**A search of crystals that contain germanium by Debye temperature**

There are 9 crystals that contain germanium to choose from. The target is a Debye temperature of 730 K, with a tolerance of 10 K. The candidates are calculated one after another with SevenNet-0 in SevenNet.

For each candidate, the volume per atom is already known from earlier work. The table shows these values.

| candidate | structure | volume per atom (Å³) |
|---|---|---|
| Mg2SiGeO6 | R3 | 9.59 |
| BaGeO3 | cubic perovskite | 12.65 |
| Pt2Ru2Si3Ge | Pm | 14.83 |
| SiGeN2O | P2_1 | 13.21 |
| Ge4Te2SeS | C2/m | 24.35 |
| ZnGeN2 | R3m | 11.95 |
| Na4GeO3 | Cc | 15.61 |
| NiGe | CsCl type | 12.84 |
| Si5Ge6Sn | Pmm2 | 22.90 |

We use a trend to guide the search. For crystals that contain germanium, earlier results link a larger volume per atom to a lower Debye temperature in most cases.

The first candidate is Na4GeO3. Its Debye temperature comes out as 339 K. Since the value is too low, the search moves to a smaller volume per atom. The next candidate is ZnGeN2, with 11.95 Å³. It gives 493 K. This is too low. The next choice is Mg2SiGeO6, which has a smaller volume per atom of 9.59 Å³. Its result is 733 K. This crystal meets the target. No further candidates need to be checked.